Here we search 11 crystals that contain oxygen for one with a density of 5.016 g/cm³, accepting a deviation of 0.100 g/cm³. The calculations, made one candidate at a time, use PBE+D3 in CP2K 2026.2. The table below gives the mean atomic mass of each candidate, which is known in advance.

| candidate | mean atomic mass (u) |
|---|---|
| BPO4 (I-4) | 17.6 |
| CaO (rock salt) | 28.0 |
| Sr2CuO3 (Immm) | 47.8 |
| ZnO (wurtzite) | 40.7 |
| BaPbSO2 (P4/mmm) | 81.7 |
| LiGaInCuO4 (P3m1) | 39.9 |
| GeSnO4 (C2) | 42.6 |
| Ba2HgB2O6 (R-3m) | 53.9 |
| LiBrO3 (R3m) | 27.0 |
| AlCuO2 (R-3m) | 30.6 |
| AlAgO2 (P6_3/mmc) | 41.7 |

For crystals that contain oxygen, earlier results suggest a simple rule: where the mean atomic mass is higher, the density is mostly higher as well. We let this rule guide the search.

For the first run we choose Sr2CuO3, and obtain 5.357 g/cm³.

We are above the target, so we look for a lower mean atomic mass. The choice falls on AlAgO2, with 41.7 u, which gives 6.216 g/cm³.

Here the rule of thumb fails: the result for AlAgO2 is further from the target. The mean atomic mass is a useful guide, but not a complete one. Since the value is too high, the next candidate should have a lower mean atomic mass. We take LiBrO3 (27.0 u) and find 2.779 g/cm³.

The last two results define a straight line, which reaches the target at a mean atomic mass of approximately 36.6 u. The remaining candidate nearest to this is LiGaInCuO4, with 39.9 u, and it gives 5.257 g/cm³.

The result exceeds the target. Following the rule of thumb, we move to a lower mean atomic mass and calculate AlCuO2, whose mean atomic mass is 30.6 u. The result is 5.047 g/cm³.

Since the value lies within the tolerance, this is the crystal we set out to find. In total the search required five runs.